The aim is to find the biaxial strain in its plane that brings the minimum direct gap of Ge2BiSb3Te8 (single layer) to 1.369 eV within 0.004 eV. We calculate this with PBE0@PBE in GPAW. All crystal structures are relaxed beforehand with r2SCAN. We compute this quantity only at 0, +0.75, +1.5 and +2.25 %.

Starting at 0 %, we obtain a value of 1.401 eV. The search starts at one end of the range, where the value turns out too high. The remaining settings all lie on one side, and the run with +1.5 % returns 1.341 eV.

Drawing a straight line through the two latest results places the target at about +0.80 %. At the nearest setting, +0.75 %, we find 1.369 eV. The result meets the tolerance, and no further runs are needed.